The aim here is to find the strain along [010] under uniaxial stress at which W2Mo (Fmmm) has a Fermi velocity of 7.876 ×10⁵ m/s, within 0.010 ×10⁵ m/s. The Fermi velocity was calculated with PBEsol in Quantum ESPRESSO. Runs could be performed only at -0.75, 0, +0.75 and +1.5 %.

Starting at 0 %, we obtain 7.798 ×10⁵ m/s. This is too low, and a single run does not show in which direction to move, so a second run was made at +1.5 %. It gives 7.591 ×10⁵ m/s. The linear estimate based on the last two runs is about -0.57 %. At -0.75 %, the nearest setting available, the result is 7.879 ×10⁵ m/s. With this, the target of 7.876 ×10⁵ m/s is met within the tolerance, and the search is finished after three runs.

The table below lists all runs described above, in the order in which they were carried out.

```
strain (%)  mean Fermi velocity (×10⁵ m/s)
0                                    7.798
1.5                                  7.591
-0.75                                7.879
```